The task is to pick from 14 crystals that contain aluminium the one whose Young's modulus comes within 8.00 GPa of 263.50 GPa. Calculations with MACE-MPA-0 in MACE are run for one candidate at a time.

We start from what earlier calculations have already established, namely the formation energy of each candidate, given in the table that follows.

\begin{tabular}{lr}
\hline
candidate & formation energy (eV/atom) \\
\hline
AlInO3 (R3c) & -2.3911 \\
Al3SbP2 (P3m1) & -0.4164 \\
Y2Sc4AlInN8 (Fmmm) & -1.4397 \\
AlRh (CsCl type) & -1.1053 \\
Hf3Ti3Al2Au (Amm2) & -0.2427 \\
Sc3AlGaInN6 (Cm) & -1.0907 \\
MgAlNi6C2 (P4/mmm) & -0.2012 \\
AlCuAg2 (P4/mmm) & -0.0272 \\
AlPtIrAs (Pmn2\_1) & -0.5413 \\
MgAl2Ga (I-4m2) & -0.0184 \\
Ti3Al2Cu2 (I4mm) & -0.2590 \\
TaAlO4 (I-4m2) & -3.0425 \\
MnAlNiSi (F-43m) & -0.3686 \\
CrAlCoSb (P2\_1) & 0.0296 \\
\hline
\end{tabular}

Earlier results for crystals that contain aluminium show that formation energy and Young's modulus mostly move in opposite directions, so that a higher formation energy tends to go with a smaller value of Young's modulus. We use this to guide the choice among the candidates. First we calculate MnAlNiSi and obtain a Young's modulus of 162.84 GPa. This is too low, so we turn to a crystal with a lower formation energy: Y2Sc4AlInN8, whose formation energy is −1.4397 eV/atom. It gives 292.68 GPa. A straight line through the last two results puts the target at a formation energy of about −1.1990 eV/atom. Of the candidates left, AlRh comes nearest with −1.1053 eV/atom, and it gives 266.20 GPa. This is the crystal we were looking for, and it took three runs to find it.